## Searching crystals that contain lead for a crystal with the wanted volume per atom

The question is which of 14 crystals that contain lead has a volume per atom of 45.177 Å³, within 1.000 Å³. I calculate the volume per atom with PET-OMat-S+D3(BJ) in UPET, one candidate at a time.

Each candidate's mean atomic mass, already known beforehand, is in the table below.

| candidate | mean atomic mass (u) |
|---|---|
| Cs2ZnPbBr6 (I4/m) | 102 |
| CaTi2PbO6 (P4/mmm) | 44 |
| ZnPbO3 (R-3) | 64 |
| MgPbBr2Cl2 (Cm) | 77 |
| ZrTiPb2O6 (Imm2) | 65 |
| Zn3Pb2P2O2 (I4/mmm) | 78 |
| Li2TiPbO4 (I-4m2) | 42 |
| PbF4 (I4/mmm) | 57 |
| Cu2SiPbSe4 (I-4) | 85 |
| Mg3PbSe4 (P-43m) | 74 |
| Cs2GePbBr6 (Fm-3m) | 103 |
| SnPbCl6 (R3) | 67 |
| Cs2GePbI6 (Fm-3m) | 131 |
| HgPbTe2 (P-4m2) | 166 |

The choice follows a trend from earlier results for crystals that contain lead: a higher mean atomic mass mostly comes with a larger volume per atom.

My first calculation is for CaTi2PbO6 and gives 11.891 Å³. The result falls short, so a crystal with a higher mean atomic mass comes next. For Cs2GePbI6 (131 u) I get 45.420 Å³. This lies within the tolerance, so the search ends with this crystal after two runs.